**Results of the electron affinity search over sheets that contain germanium**

The question was which of 8 sheets that contain germanium has an electron affinity of 3.850 eV, within 0.060 eV. I calculated the electron affinity one candidate at a time with rev-vdW-DF2 in VASP.

I have listed the mean nearest-neighbour distance for every candidate below, as known from earlier calculations.

```
candidate                  form  mean nearest-neighbour distance (Å)
GeSnPCl                2 layers                                2.525
Ge2Bi2Se5              2 layers                                2.846
Ge4Se3S            single layer                                2.508
TiGeO3                 2 layers                                1.933
GeBi2Te4   parallel, Te over Te                                3.031
Ge2Sb2S5               2 layers                                2.689
GeSe                   3 layers                                2.568
Ge4TeSeS2          single layer                                2.518
```

Earlier results for sheets that contain germanium show that those with a larger mean nearest-neighbour distance mostly have a larger electron affinity as well, so I used that to guide the choice. First up was Ge4Se3S, with a result of 3.494 eV. To bring the value up, I chose Ge2Sb2S5, with a larger mean nearest-neighbour distance of 2.689 Å, and it gave 5.105 eV. A straight line through the last two results puts the target at a mean nearest-neighbour distance of about 2.548 Å. Of the candidates left, GeSe comes nearest (2.568 Å), and it gave 3.843 eV. That matches the target of 3.850 eV, so the search among the crystals ended here after three runs.